Calculations with PET-OMat-S in UPET, carried out for one candidate at a time, are used to find which of 12 crystals of 5 elements has a shear modulus of 47.21 GPa within 3.00 GPa.

Earlier calculations give the volume per atom of each candidate, as listed in the following table.

```
candidate       structure  volume per atom (Å³)
Cd3HgTeSeS2          Amm2                 29.74
Ru2PbAs2H2O10        C2/m                 12.22
BaSrZrMnO6           Pmmm                 13.46
NiPdIrRuSi8          P2/m                 15.09
Nb2PtIrW2Mo2           P1                 16.31
Cd2CuAg3Sn2Se8         C2                 27.95
Ga4Ag2As2SeS3          C2                 23.40
In2CuAgSe2S2           C2                 25.16
HfTiTa2Nb2C6         P3m1                 11.33
Y4Mg2Ni2CuAg         Amm2                 21.72
La4Al12CuAgAu2       I4mm                 20.79
Al3Ga4BAs4N4         P3m1                 16.08
```

For crystals of 5 elements, previous results show a lower shear modulus in most cases where the volume per atom is larger. This relation directs the search. Calculated first, Al3Ga4BAs4N4 has a shear modulus of 52.02 GPa. This is too high, so a crystal with a larger volume per atom is taken next: Nb2PtIrW2Mo2, whose volume per atom is 16.31 Å³. It gives 95.09 GPa. The calculation for Nb2PtIrW2Mo2 contradicts the rule of thumb, moving the result away from the target. Other factors besides the volume per atom play a role, and the search continues. Since the result is too high, Y4Mg2Ni2CuAg is chosen next for its larger volume per atom (21.72 Å³). Its calculation yields 22.50 GPa. A linear estimate from the last two results puts the target near a volume per atom of 19.88 Å³. The nearest remaining candidate is La4Al12CuAgAu2, at 20.79 Å³, which yields 45.95 GPa. This crystal thus meets the target of 47.21 GPa within the tolerance and ends the search after four runs.